Goal of this search: a uniaxial stress of 0.404 GPa for Pt6PbSb (P4/mmm), with a tolerance of 0.080 GPa. The setting varied is strain along [110] under uniaxial stress. Calculations use PET-OMat-S in UPET 0.3.1. Only a limited set of settings is available. It consists of -1.5, -0.75, +0.75 and +1.5 %.

At +1.5 %, the first run gives 0.636 GPa. We know that more stretching needs more tensile stress. The current value is too high. This points to +0.75 % as the next setting. The result is 0.427 GPa. That is close enough to 0.404 GPa. The search stops after two runs.